### The ionisation energy across films that contain indium: finding a match

We search 11 films that contain indium for an ionisation energy of 5.39 eV, allowing a deviation of 0.08 eV. The calculations, one candidate at a time, use PBEsol+D3(BJ) in SIESTA 5.4.2. All calculations start from structures that were relaxed with PBE in a previous step.

The following table shows the band gap for each candidate, as obtained in earlier calculations.

| candidate | crystal structure | film | band gap (eV) |
|---|---|---|---|
| AlInAs2(11-20) | R3m | 4.2 Å | 1.80 |
| InSb(10-10) | wurtzite | 8.1 Å | 0.77 |
| GaIn3N4(010) | Cm | 3.5 Å | 1.35 |
| GaInO3(100) | C2/m | 12.9 Å | 1.49 |
| GaIn2SbAs2(010) | Imm2 | 19.6 Å | 0.27 |
| AlInCdO4(11-20) | R3m | 5.0 Å | 0.83 |
| GaInAsP(11-20) | R3m | 6.2 Å | 0.54 |
| In2SeS2(100) | C2 | 19.8 Å | 0.41 |
| AlInHgO4(11-20) | R3m | 5.0 Å | 1.64 |
| In5As2P3(11-20) | R3m | 8.6 Å | 1.14 |
| GaInP2(11-20) | R3m | 6.1 Å | 0.57 |

The choice of candidates is guided by earlier results for films that contain indium, in which a larger band gap mostly comes with a higher ionisation energy. We start with GaInP2(11-20), whose ionisation energy comes out as 5.23 eV. The result lies below the target. Following the rule of thumb, we pick a crystal whose band gap is larger, namely InSb(10-10) (0.77 eV), and obtain 4.59 eV. Contrary to the rule of thumb, InSb(10-10) takes us further from the target. Clearly the band gap does not decide everything, and the search goes on. Since we are below the target, the next candidate should have a larger band gap. We choose GaIn3N4(010), whose band gap is 1.35 eV, and get 5.41 eV. This matches the target of 5.39 eV, so the search stops after three runs.